# Determination of the pressure that sets the lattice parameter c of AlIn2N3 (Cmc2_1)

Question: at which pressure does the lattice parameter c of AlIn2N3 (Cmc2_1) reach 5.46 Å, within 0.01 Å? Calculations with SevenNet-0 in SevenNet are used to answer it. The settings at which a run can be performed are 0, 5, 10 and 20 GPa, and no intermediate values are available.

A first calculation at 0 GPa gives 5.52 Å. 10 GPa is chosen next because the value so far is too high and pressure usually shortens the lattice parameters. It gives 5.40 Å. The last two runs define a straight line that meets the target at about 5.0 GPa. At 5 GPa, the nearest setting available, the result is 5.46 Å. That lies within the tolerance, so no further run is needed. Total: three runs.